Search over 13 crystals of two elements for a Debye temperature of 561.14 K within 20.00 K. Method: PET-MAD-S 1.6+D3(BJ) in UPET 0.3.1, one candidate per run. Each candidate's volume per atom, taken from earlier calculations, is listed below.

\begin{tabular}{lr}
\hline
candidate & volume per atom (Å³) \\
\hline
TaN (I4\_1md) & 10.62 \\
Ge3N4 (Fd-3m) & 9.78 \\
CdTe (wurtzite) & 34.55 \\
GeC (P3m1) & 11.80 \\
GeC (zinc blende) & 11.81 \\
FeP2 (Pnnm) & 12.32 \\
Zr3N4 (Fd-3m) & 13.44 \\
SnO2 (Pa-3) & 10.96 \\
ZnO (P4\_2/mnm) & 12.18 \\
Mg2Ge (antifluorite) & 21.09 \\
InS (Pnnm) & 23.86 \\
Si3N4 (Fd-3m) & 8.15 \\
Sn3N4 (Fd-3m) & 13.06 \\
\hline
\end{tabular}

Among crystals of two elements, a larger volume per atom has mostly gone with a lower Debye temperature in earlier results, and the choice follows this.

The first candidate is FeP2, with a Debye temperature of 733.13 K. Too high, hence Zr3N4, with volume per atom 13.44 Å³, which is larger. It gives 571.57 K. This crystal is therefore the answer, found after two runs.